Target: a minimum direct gap of 0.56 eV, within 0.10 eV, among 12 crystals that contain zirconium. Each candidate is calculated in turn with rev-vdW-DF2 in CP2K 2026.2.

From earlier calculations, the mean nearest-neighbour distance of each candidate is:

```
candidate	mean nearest-neighbour distance (Å)
ZrPtS4 (P2/m)	2.46
Zr3HfO8 (Amm2)	2.07
ZrHfO4 (P2_1/c)	2.08
SrZrO3 (cubic perovskite)	2.26
ZrTi3O8 (P-4m2)	1.97
ZrHfSe4 (P2/c)	2.69
ZrHf3Se8 (C2/m)	2.68
ZrSn2Se3S3 (P3m1)	2.67
ZrSi5N8 (I-4)	1.77
Zr3SnO8 (Amm2)	2.06
SrZrO3 (Pnma)	2.20
ZrHfO4 (Cmmm)	2.08
```

For crystals that contain zirconium, earlier results link a larger mean nearest-neighbour distance to a smaller minimum direct gap in most cases. The choice of candidates follows that trend. First up is Zr3SnO8, at 2.82 eV. Next, ZrPtS4, picked for its larger mean nearest-neighbour distance of 2.46 Å because the last value was too high. It returns 0.83 eV. With the result too high, the search moves to ZrSn2Se3S3, whose mean nearest-neighbour distance is 2.67 Å, a larger value. It yields 0.71 eV. The value is above target. A larger mean nearest-neighbour distance should help, so ZrHfSe4 (mean nearest-neighbour distance 2.69 Å) was run next and gives 0.52 eV. That matches the target of 0.56 eV, and the search ends after four runs.